This report tracks a search for the pressure that brings the mean nearest-neighbour distance of Rh (fcc) to 2.642 Å within 0.003 Å, using MEAM in LAMMPS. At present, runs can be done only at 0, 5, 10, 15 and 20 GPa.

The first result, at 0 GPa, is 2.687 Å.

It is known that pressure usually brings the atoms closer together. With the value too high, the next setting is 5 GPa, and it gives 2.671 Å.

A straight line through the last two results meets the target at about 14.1 GPa, so we run at the nearest available setting, 15 GPa, and get 2.643 Å.

That lies within tolerance of the target of 2.642 Å. The search ends after three runs.

All runs described above, in the order made:

| pressure (GPa) | mean nearest-neighbour distance (Å) |
|---|---|
| 0 | 2.687 |
| 5 | 2.671 |
| 15 | 2.643 |